Here, 10 crystals that contain arsenic are candidates for an elastic constant C33 of 124.23 GPa, with a tolerance of 4.00 GPa. Their elastic constants C33 are calculated singly with PET-OMat-S, run in UPET, until one fits.

Earlier calculations provide the volume per atom of each candidate, as listed below.

| candidate | structure | volume per atom (Å³) |
|---|---|---|
| Ga4InSb4As | R3m | 30.1 |
| Cd2GePbAs4 | I-4 | 28.8 |
| Cs5Cd2As3 | I4/mmm | 38.1 |
| Al4GaInAs6 | P3m1 | 24.5 |
| Al4In4Sb5As3 | P3m1 | 30.7 |
| Mg4As2Se | P4/mmm | 23.3 |
| Mg3Fe3As4 | P-43m | 18.5 |
| Mg2HgAs2 | P3m1 | 22.4 |
| Al5As2P3 | R3m | 21.9 |
| NiIrAs | P4/nmm | 13.6 |

For crystals that contain arsenic, earlier work suggests a general tendency: where the volume per atom is larger, the elastic constant C33 is mostly lower. The search makes use of this.

The first calculation, for Cd2GePbAs4, yields 61.04 GPa.

Too low, then. Moving to a smaller volume per atom leads to Mg4As2Se (23.3 Å³), for which the calculation returns 123.59 GPa.

That matches the target of 124.23 GPa, so this crystal is the one being looked for.